# Finding the biaxial strain in the (001) plane that gave ZnCu2SiTe4 (I-42m) a set volume per atom

Aim of this series: the biaxial strain in the (001) plane giving ZnCu2SiTe4 (I-42m) a volume per atom of 28.265 Å³ within 0.040 Å³, found from runs with optB88-vdW in SIESTA. Settings available for the runs: 0, +0.8, +1.6 and +2.4 %. Nothing in between could be run.

The series began at 0 %, with a result of 28.149 Å³.

Since the value was too low and stretching a crystal usually gives it more volume, the setting was moved to +1.6 %. That run gave 28.489 Å³.

Fitting a straight line to the last two runs gave about +0.55 %. The closest setting on hand, +0.8 %, was run next and gave 28.331 Å³.

No setting met the target of 28.265 Å³. The neighbouring settings 0 % and +0.8 % bracketed it, but neither result was within the tolerance. The closest was +0.8 %, with 28.331 Å³. A straight line between the two results reached the target at about +0.51 %.